The question is at which share of S replaced by Se the volume per atom of Li2S (antifluorite) reaches 17.93 Å³, within 0.10 Å³. I answer it with WC calculations in SIESTA 5.4.2. The set of settings I can compute is fixed to 0, 25, 50, 75 and 100 %, and no other setting can be checked.

My first calculation is at 0 %, with a result of 15.59 Å³. I began at the extreme setting of the range. That result fell short of the target, which leaves only the settings on one side. With 50 % I get 16.78 Å³. Drawing a straight line through the last two runs puts the target at roughly 98 %. I take 100 %, the nearest available, and get 17.98 Å³. This is close enough to 17.93 Å³, so no further run is needed.